Out of 14 crystals of space group R3m, we want one whose maximum zone-centre phonon frequency without LO shift comes to 700 cm⁻¹, with a tolerance of 20 cm⁻¹. The maximum zone-centre phonon frequency without LO shift is computed with PET-OMat-S in UPET, one candidate after another.

The following table gives the known mean atomic mass for each candidate.

```
candidate      mean atomic mass (u)
Ti6VC2N5                      30.87
Al2In3AsP4                    59.72
Al4InP4N                      36.07
Si7Ge3                        41.45
BaSrHf2Au4Bi4                183.81
NiAgAsBr                      80.35
CaMnSeS                       51.51
Cd4SnTeSe4                   101.18
CoNiPdWSi8                    52.71
InAlSb2                       96.33
Al2Ga3As2P3                   50.59
Ta4Nb3C7                      77.61
Si2GeSn                       61.88
Si2Ge5C3                      45.54
```

For crystals of space group R3m, earlier results suggest that the mean atomic mass and the maximum zone-centre phonon frequency without LO shift move in opposite directions: a higher mean atomic mass mostly means a lower maximum zone-centre phonon frequency without LO shift. The choice of candidate follows this rule.

1. We start with CoNiPdWSi8, which gives 392 cm⁻¹.
2. To bring the result up, we choose Al4InP4N, whose mean atomic mass of 36.07 u is lower. Its result is 679 cm⁻¹.
3. From a straight line through the last two results, the target should sit at a mean atomic mass of about 34.85 u. Ti6VC2N5, with 30.87 u, is the nearest remaining candidate and gives 690 cm⁻¹.

That matches the target within the tolerance, and the search ends with this crystal.